# Minimum direct gap of crystals of three elements: search for a target value

The minimum direct gap was to come to 4.3 eV, within 0.2 eV, for one of 12 crystals of three elements. The candidates were calculated singly with B1WC in VASP. Each candidate's mean nearest-neighbour distance, known from previous calculations, is shown in the table below.

| candidate | structure | mean nearest-neighbour distance (Å) |
|---|---|---|
| BaTiO3 | R-3 | 2.04 |
| MgTiO3 | R-3 | 1.89 |
| AlCuS2 | Pmn2_1 | 2.21 |
| ZrZnN2 | P3m1 | 2.03 |
| InCuSe2 | I-42d | 2.45 |
| HgZnTe2 | P3m1 | 2.68 |
| BaSnO3 | cubic perovskite | 2.22 |
| MgTiN2 | R-3m | 2.09 |
| AlAgO2 | R-3m | 1.95 |
| HfZnN2 | P3m1 | 2.02 |
| MgHfN2 | R-3m | 2.20 |
| MgZrN2 | R-3m | 2.22 |

The candidates were ordered using earlier results for crystals of three elements: in those, a larger mean nearest-neighbour distance mostly meant a smaller minimum direct gap.

First, MgTiN2 was calculated: 2.6 eV. Too low, so the search moved to a smaller mean nearest-neighbour distance, choosing MgTiO3 at 1.89 Å. It gave 5.2 eV. Drawing a straight line through the last two results gave a mean nearest-neighbour distance of about 1.96 Å. AlAgO2, at 1.95 Å, was closest among those left and gave 4.2 eV. The crystal sought had been found, after three runs.